Tuning the strain normal to the plane of NbMoCN (P3m1) by biaxial strain in the (0001) plane

I ask at which biaxial strain in the (0001) plane the strain normal to the plane of NbMoCN (P3m1) reaches 1.1 %, within 0.1 %, and answer it with PBE calculations in VASP. Calculations can be done at -2.4, -1.2, +1.2 and +2.4 % and at no other settings.

I start at +2.4 % and obtain −1.2 %. So far the result is too low. It is known that a crystal that is stretched in a plane usually gets thinner across it. This points me to −1.2 %, and that run gives 0.6 %. The linear estimate through the last two points is −2.2 %. Taking the nearest available setting, −2.4 %, I obtain 1.1 %. The result falls inside the tolerance, and I stop the search at this point.